### Which share of Si replaced by Sn gives Si5Ge3 (Cm) the wanted mean nearest-neighbour distance

The question here is which share of Si replaced by Sn brings the mean nearest-neighbour distance of Si5Ge3 (Cm) to 2.371 Å, within 0.010 Å. I ran PBEsol in VASP to find it. The available runs cover 0, 40, 60, 80 and 100 % and nothing in between.

The first run, at 40 %, gives 2.434 Å. That is too high, and one run does not tell me which way to go, so I try 80 % next. It gives 2.552 Å. A straight line through the last two runs reaches the target at about 19 %. The nearest setting available is 0 %, which gives 2.367 Å. That is close enough, so no further runs were needed.